The target was a change in volume per atom of -0.67 %, with a tolerance of 0.10 %, and the candidates were 12 silver-doped crystals. Each run used PET-MAD-S 1.6 in UPET and covered a single candidate. Earlier calculations had given the distance to the site's neighbours for every candidate. These values are collected in the following table.

| candidate | crystal structure | defect | mean distance to neighbours (Å) |
|---|---|---|---|
| Cu2HgGeS4 | I-42m | Ag-doped, cell of 32 atoms | 2.5256 |
| CoSi2 | fluorite | Ag-doped, cell of 24 atoms | 2.5129 |
| Ir3W | P6_3/mmc | Ag-doped, cell of 24 atoms | 2.7746 |
| InPt5P | P4/mmm | Ag-doped, cell of 28 atoms | 2.8575 |
| Mg3Sb2 | P-3m1 | Ag-doped, cell of 30 atoms | 2.9272 |
| VIr3 | I4/mmm | Ag-doped, cell of 32 atoms | 2.7558 |
| Ba2CuHgO4 | P4/mmm | Ag-doped, cell of 32 atoms | 2.0870 |
| Ta2Si | I4/mcm | Ag-doped, cell of 24 atoms | 3.0284 |
| Cd | hcp | Ag-doped, cell of 36 atoms | 3.0938 |
| Al3Ru4Mo | I4/mmm | Ag-doped, cell of 32 atoms | 2.6896 |
| SrTiO3 | cubic perovskite | Ag-doped, cell of 40 atoms | 2.8000 |
| NiPtSiGe | Pmn2_1 | Ag-doped, cell of 32 atoms | 2.6670 |

Among silver-doped crystals, earlier results showed that the change in volume per atom was mostly smaller where the distance to the site's neighbours was larger. The search followed this trend.

For the first candidate, Ag-doped InPt5P, the calculation gave -0.35 %. Being too high, the result led to the choice of Ag-doped Mg3Sb2, a crystal with a larger distance to the site's neighbours of 2.9272 Å, which yielded -0.70 %. This crystal fell within the tolerance, so the search was complete after two runs.